# Crystals that contain aluminium: a search by minimum direct gap

Here we have 9 crystals that contain aluminium, and we look for one with a minimum direct gap of 4.184 eV, within 0.100 eV. The minimum direct gap is calculated for one candidate at a time with LDA in GPAW 26.7.0. Before these calculations, the crystal structures had been relaxed with a different method, PBE. Here is the mean atomic mass of each candidate, which is already known:

| candidate | structure | mean atomic mass (u) |
|---|---|---|
| ScAl2GaO6 | R3 | 26.5 |
| AlIn3N4 | P-43m | 53.4 |
| YAlB2N4 | Pm | 24.2 |
| AlF3 | ReO3 type | 21.0 |
| ScAl2InN4 | P3m1 | 33.7 |
| La2YAl3O9 | Cmmm | 39.4 |
| AlGaB2N4 | Pm | 21.8 |
| AlIn3AsP3 | R3m | 67.4 |
| Al2Ga3InN6 | Cm | 38.5 |

To choose well, we use what earlier results show for crystals that contain aluminium, namely that a higher mean atomic mass mostly comes with a smaller minimum direct gap.

For La2YAl3O9, the first one we try, the minimum direct gap is 3.392 eV. To bring the value up, we go to a crystal with a lower mean atomic mass: Al2Ga3InN6, at 38.5 u. This gives 1.738 eV. Here the rule of thumb fails, since Al2Ga3InN6 gives a value further from the target. The mean atomic mass is not all that matters, so we keep searching. Since the result is too low, the next candidate should have a lower mean atomic mass. We take AlGaB2N4 (21.8 u) and get 4.120 eV. This crystal meets the target of 4.184 eV, so no more candidates need to be checked. In total the search took three runs.